# Control of the minimum optical phonon frequency of HfTeSe (C2/m) by pressure

The aim was to find the pressure that brings the minimum optical phonon frequency of HfTeSe (C2/m) to 56.7 cm⁻¹, within 0.5 cm⁻¹. The calculations used rVV10 in the unnamed code. Only the settings 0, 2, 4 and 6 GPa can be computed.

At 6 GPa, the first calculation gave 62.4 cm⁻¹.

Starting at the limit of the range, the first run gave too high a value. The remaining settings all lie on one side of it. Of these, 2 GPa comes next. Its run gives 56.4 cm⁻¹.

This meets the tolerance. In total, the search required two runs.

An interpolation between the runs places the exact value of 56.7 cm⁻¹ at about 2.20 GPa.